Among 11 crystals that contain germanium, the one with a volume per atom of 15.10 Å³, within 0.80 Å³, is sought. The volume per atom is calculated for one candidate at a time, with optB86b-vdW in VASP. The table below gives the known mean atomic mass of every candidate.

| candidate | structure | mean atomic mass (u) |
|---|---|---|
| Si2GeSnN4 | I-4 | 37.94 |
| Ge2SnPb | P-4m2 | 117.79 |
| Hf2SiGeO8 | Cmm2 | 48.81 |
| SiGe | wurtzite | 50.36 |
| HfTiGe2 | Cmmm | 92.90 |
| GePb | zinc blende | 139.91 |
| FeNiGe | P6_3/mmc | 62.39 |
| CoPd3Si3Ge | Pm | 66.88 |
| WGe2 | I4/mmm | 109.70 |
| ZnGeP2 | P-4m2 | 49.99 |
| Ba2HfGeO6 | P4/mmm | 62.18 |

It has been found for crystals that contain germanium that, where the mean atomic mass is higher, the volume per atom is mostly larger as well. This guides the search.

1. A first calculation is made for GePb. It gives 32.97 Å³.
2. Too high a value is found. Next comes Ba2HfGeO6, whose mean atomic mass is lower, at 62.18 u. The result is 13.41 Å³.
3. The target is placed at a mean atomic mass of about 68.90 u by a straight line. The nearest candidate left is CoPd3Si3Ge, with 66.88 u. It gives 14.34 Å³.

This is the crystal that was looked for, and the search ends.